# A target maximum zone-centre phonon frequency without LO shift among crystals of three elements

Which of 12 crystals of three elements has a maximum zone-centre phonon frequency without LO shift of 772.00 cm⁻¹, within 30.00 cm⁻¹? We calculated the maximum zone-centre phonon frequency without LO shift for one candidate at a time with vdW-DF in SIESTA.

Known values of the mean atomic mass for the candidates are as follows.

| candidate | mean atomic mass (u) |
|---|---|
| LaZnAg (P-6m2) | 104.05 |
| ZrPb2O4 (I4/mmm) | 81.37 |
| GaAlN2 (P-4m2) | 31.18 |
| WMoO6 (P4mm) | 46.97 |
| SrHfO3 (I4/mcm) | 62.82 |
| LiMgH2 (P4/mmm) | 8.32 |
| SrTiO3 (cubic perovskite) | 36.70 |
| TaCdO3 (cubic perovskite) | 68.27 |
| ZrSiS (P4/nmm) | 50.46 |
| HfSnO4 (Cmmm) | 60.20 |
| ZnSiN2 (R3m) | 30.37 |
| MgTaO3 (cubic perovskite) | 50.65 |

The choice is guided by earlier results for crystals of three elements: in these, a higher mean atomic mass usually comes with a lower maximum zone-centre phonon frequency without LO shift.

We began with WMoO6, which gives 971.51 cm⁻¹. That is too high, so next is a crystal with a higher mean atomic mass: SrHfO3, at 62.82 u. It gives 785.92 cm⁻¹. This crystal matches the target of 772.00 cm⁻¹, and the search stops.